Goal: find the biaxial strain in the (001) plane at which the volume per atom of W2MoSi6 (C222) is 14.046 Å³, give or take 0.020 Å³. The calculations are done with PBE in VASP 6.6.1. Runs can only be done at the following settings: 0, +0.8, +1.6 and +2.4 %.

The first result, at 0 %, is 13.594 Å³. The value so far is too low. Since stretching a crystal usually gives it more volume, the next setting to try is +1.6 %, and it gives 13.891 Å³. The last two runs, joined by a straight line, point to about +2.44 %. So we take +2.4 %, the closest available setting, which gives 14.043 Å³. This is close enough to the target of 14.046 Å³, which ends the search after three runs.